**In-plane stress of HfSnO3 (R-3) as a function of biaxial strain in the (0001) plane**

At which biaxial strain in the (0001) plane does the in-plane stress of HfSnO3 (R-3) reach 2.8 GPa, to within 0.6 GPa? Calculations with rev-vdW-DF2 in VASP answer this. No setting other than -3, -1.5, +1.5 and +3 % can be run.

First run at +3 %: the result is 5.6 GPa. The value so far is too high. Since more stretching needs more tensile stress, the next setting is −1.5 %, on the side this points to. It gives −3.1 GPa.

On a linear estimate the target lies at about +1.6 %. The nearest setting that can be used is +1.5 %. It gives 2.9 GPa. This is close enough, and the search ends.